Tuning the minimum direct gap of Li2S (antifluorite) through the biaxial strain in the (001) plane

Which biaxial strain in the (001) plane brings the minimum direct gap of Li2S (antifluorite) to 6.14 eV, give or take 0.02 eV? The answer comes from G0W0@PBE calculations in VASP. The geometries come from an earlier relaxation with PBEsol. Results are available for -2, -1, 0, +1 and +2 %, and nowhere in between.

Starting at 0 % gives a value of 6.07 eV. At this point the value is too low. To find out which way to go, a run at +2 % is added, and it gives 5.85 eV. By a linear estimate from the last two runs, the target lies at about -0.6 %. Running at -1 %, the nearest available setting, gives 6.14 eV. That result is close enough to 6.14 eV, and the search stops after three runs.